# Finding the biaxial strain in the (001) plane that gives WMo2Si6 (C222) a chosen volume per atom

What biaxial strain in the (001) plane gives WMo2Si6 (C222) a volume per atom of 12.767 Å³, within 0.040 Å³? PBE calculations in VASP provide the answer. Calculations are available only at -4.5, -3, -1.5 and 0 %.

A first run at 0 % yields 13.567 Å³. The value so far is too high. Since stretching a crystal usually gives it more volume, the next setting is −3 %, which gives 13.023 Å³. Through the last two results, a straight line meets the target at about −4.4 %, so the next run is at −4.5 %. It gives 12.760 Å³. That is close enough to 12.767 Å³. The search needed three runs in all.